The target is a volume per atom of 16.28 Å³ for CdSnO2 (P4/nmm), within 0.04 Å³, and the setting to be found is the pressure. All runs use rVV10 in VASP. The available settings are limited to 0, 0.5, 1, 1.5 and 2 GPa, and no runs are possible between or beyond them.

A first run at 0.5 GPa gives 16.86 Å³. So far the result is too high. It is known that pressure lowers the volume per atom, and this points to 1 GPa as the next setting. That run gives 16.64 Å³. Drawing a straight line through the last two results gives about 1.82 GPa for the target. The closest setting that can be run is 2 GPa. It gives 16.26 Å³. That result is close enough to 16.28 Å³, and the search stops.